The question was which of 15 crystals that contain tellurium had a minimum direct gap of 0.626 eV, within 0.080 eV. I calculated the minimum direct gap for one candidate at a time with PBE in Elk 10.4.9. All structures had been relaxed with PBEsol first, and the calculations here were done on those.

The mean atomic mass of each candidate was already known and is listed below.

```
candidate,mean atomic mass (u)
ZnTe (wurtzite),96.49
ScBiTeO2 (I4mm),82.71
Na2Li2TeSe (R3m),44.41
ZnPbTe2 (P-4m2),131.94
ZnTe (zinc blende),96.49
MgTe (rock salt),75.95
ZnCdTe2 (P3m1),108.25
Zn2TeSe (P3m1),84.33
Cd4Te3Se (P-4m2),113.93
HgZnTe2 (P-4m2),130.29
MgCdTe2 (R3m),97.98
Zn4TeSeS2 (Pmm2),66.53
Zn3HgTe2Se2 (Pmm2),101.23
K2Te (antifluorite),68.60
Mg2TeS (P3m1),52.07
```

Earlier results for crystals that contain tellurium showed that those with a higher mean atomic mass mostly had a smaller minimum direct gap, so I used that to guide the choice.

1. I started with MgCdTe2, which gave 1.379 eV.
2. Since the value was too high, I went for HgZnTe2, with a higher mean atomic mass of 130.29 u. It came out at 0.152 eV.
3. Joining the last two results with a straight line gave about 117.81 u for the mean atomic mass needed. I picked Cd4Te3Se (113.93 u), the nearest one left, and got 0.622 eV.

The result was within the tolerance, so the search among the crystals ended here after three runs.